A target net spin moment per atom among films that contain cobalt

Using PBEsol in SIESTA, candidates from 14 films that contain cobalt are calculated one after the other until one has a net spin moment per atom within 0.070 μB of 0.477 μB. Known densities of states near the Fermi level of the candidates, taken from earlier calculations:

| candidate | crystal structure | film | DOS within 0.2 eV of the Fermi level (states/eV per atom) |
|---|---|---|---|
| Al2CoAg(110) | P4mm | 9.0 Å | 0.660 |
| CoCuAg2(100) | Ama2 | 8.6 Å | 0.930 |
| CaCoNiAs2(100) | I-4m2 | 4.0 Å | 0.628 |
| MnCoSn2(110) | Heusler | 8.9 Å | 0.662 |
| CoRh(001) | C2/m | 8.6 Å | 1.508 |
| CoNi4(100) | C2/m | 10.6 Å | 1.392 |
| FeCoPd(110) | I4mm | 5.8 Å | 1.081 |
| Co2Ni2Cu(001) | Immm | 6.2 Å | 1.247 |
| Al2CoRu2(001) | – | 14 Å, Co at the surface | 0.764 |
| CoSb2O6(100) | P4_2/mnm | 7.0 Å | 0.365 |
| CoS2(001) | Pa-3 | 8.1 Å | 0.490 |
| Fe2Co4Pd3(001) | – | 12 Å, Fe at the surface | 1.235 |
| Mn2Co4Pd3(001) | – | 12 Å, Mn at the surface | 0.904 |
| CaCo2As2(101) | – | 7 Å, As at the surface | 0.673 |

For films that contain cobalt, past results show a higher density of states near the Fermi level usually together with a larger net spin moment per atom. Candidates are picked accordingly.

First candidate: CaCo2As2(101), with a net spin moment per atom of 0.000 μB. Too low. Next is CoCuAg2(100), which has a higher density of states near the Fermi level (0.930 states/eV per atom), giving 0.413 μB. That matches the target within tolerance, and the search ends with this crystal.